Target for this search: a transverse strain of −0.32 % for MnFe2Ni5Pt4 (Pmmm), within 0.07 %, set by choosing the strain along [100] under uniaxial stress. The runs are done with PBEsol in VASP. For now, the runs are limited to the settings -2, -1, +1 and +2 %.

The search begins at −1 %, which gives 0.37 %. At present the value is too high. Physics tells us that a crystal that is stretched in one direction usually shrinks across it, so +2 % comes next. Its result is −0.69 %. A straight line through the last two runs reaches the target at about +1.0 %. The nearest available setting is +1 %, which gives −0.35 %. Being within the tolerance, this result concludes the search.